Finding the share of Y replaced by In that gives YCuO2 (R-3m) the wanted lattice parameter c

Let's find which share of Y replaced by In brings the lattice parameter c of YCuO2 (R-3m) to 17.30 Å, within 0.03 Å. The calculations use SevenNet-0+D3(BJ) in SevenNet 0.13.0. We can only run the calculation at a fixed set of settings, namely 0, 33.3, 66.7 and 100 %.

At 100 %, the first calculation comes out at 17.49 Å.
So the opening run was at the edge of the range, and it gave too high a value. There is no room to go further out, which means every remaining candidate is on one side. We take 66.7 % next and get 17.38 Å.
Using a straight line through the two latest runs, we'd expect the target at about 42 %. We run the nearest setting, 33.3 %, and get 17.25 Å.
Neither 33.3 % nor 66.7 % gives a result within the tolerance of the goal, even though 17.30 Å lies between them and they are neighbours. The closer one is 33.3 %, which gives 17.25 Å. Interpolating linearly between the two results, we would expect to reach the target at about 46 %.